The target was a bulk modulus of 49.0 GPa, within 0.6 GPa, for Ca3BiN (Pm-3m), to be reached by choosing the share of Ca replaced by Sr. The calculations were done with PBEsol in VASP. Only 0, 33.3, 66.7, 83.3 and 100 % were available as settings for the runs.

The starting point was 66.7 %, where the value came out as 50.8 GPa.
The result lay above the target, and a second point was needed to find the direction. At 100 % the value was 47.8 GPa.
From the last two runs, a linear estimate placed the target near 87 %. The closest setting that could be used was 83.3 %, where the value was 49.2 GPa.
Since this lay within the tolerance, the search was complete.